At what pressure does LuAgPF (R3m) reach a mean nearest-neighbour distance of 2.3873 Å, within 0.0020 Å? To find out, I run calculations with SevenNet-l3i5+D3(BJ) in SevenNet 0.13.0. For reference, the settings that can be run are 0, 2, 4 and 8 GPa. Values in between cannot be computed directly.

First run: at 2 GPa, the value is 2.3942 Å. The value so far is too high. Since pressure usually brings the atoms closer together, the next run moves to 4 GPa, which gives 2.3824 Å. No setting reaches the target of 2.3873 Å within the tolerance. The neighbouring settings 2 GPa and 4 GPa give results on either side of it, but neither is close enough. The closest is 4 GPa, with 2.3824 Å. A straight line between the two results reaches the target at about 3.2 GPa.